To find a crystal with an effective hole mass of 3.002 mₑ, within 0.070 mₑ, candidates from a set of 8 crystals that contain zirconium are calculated one by one. The calculations use RPBE in VASP. Earlier calculations give the band gap for every candidate, as shown in the following table.

| candidate | band gap (eV) |
|---|---|
| Sr2ZrO4 (I4/mmm) | 3.199 |
| ZrHfPb2O6 (P4mm) | 2.334 |
| ZrHfSiGeO8 (I-4m2) | 4.402 |
| Zr2HfTiO8 (Immm) | 2.483 |
| BaSrZr2O6 (Pmm2) | 3.212 |
| ZrHfTiGeO8 (I-4) | 3.142 |
| ZrHfGe2O8 (I-4m2) | 3.804 |
| ZrSiC2 (P3m1) | 0.687 |

Earlier results for crystals that contain zirconium show that those with a larger band gap mostly have a larger effective hole mass. This guides the choice of candidates.

The search starts with Zr2HfTiO8, whose effective hole mass turns out to be 2.202 mₑ. Too low, so the next choice is ZrHfGe2O8, whose band gap is larger (3.804 eV). The result is 2.507 mₑ. To bring the result up, the search picks a crystal with a larger band gap: ZrHfSiGeO8 (4.402 eV). It gives 3.008 mₑ. This crystal meets the target of 3.002 mₑ, which ends the search.